Which biaxial strain in the (001) plane brings the density of MgZn2Te3 (Imm2) to 5.016 g/cm³, within 0.005 g/cm³, was established by successive PBEsol calculations with the unnamed code. Calculations are available only at 0, +1, +2 and +3 %, so the search is confined to these settings.

The search begins at +3 %, where the value is 4.912 g/cm³.

It is known that stretching a crystal usually lowers its density. As the result so far was too low, the search continued with +1 %, yielding 4.979 g/cm³.

Drawing a straight line through the last two points suggests a setting of about -0.1 %. The calculation at 0 %, the nearest possible value, gives 5.018 g/cm³.

That result falls within the tolerance, which brought the search to an end.

The complete series of runs, in the order in which it was carried out, is given in the following table.

```
strain (%)	density (g/cm³)
3	4.912
1	4.979
0	5.018
```